# Finding the pressure that gives AlAgSeO (Pmm2) a chosen volume per atom

This section determines the pressure that brings the volume per atom of AlAgSeO (Pmm2) to 22.926 Å³ within 0.200 Å³. The calculations use PBE+D3(BJ) in VASP 6.6.1. The calculations cover only the settings 0, 0.5, 1, 1.5 and 2 GPa.

We start the search at 0 GPa, which gives 23.827 Å³.
The value so far is too high. Since pressure lowers the volume per atom, the next run moves to 0.5 GPa, which gives 23.271 Å³.
A straight line through the two latest runs meets the target near 0.81 GPa. The closest setting on offer is 1 GPa. It returns 22.834 Å³.
The result is close enough to the target of 22.926 Å³, so no further run is needed.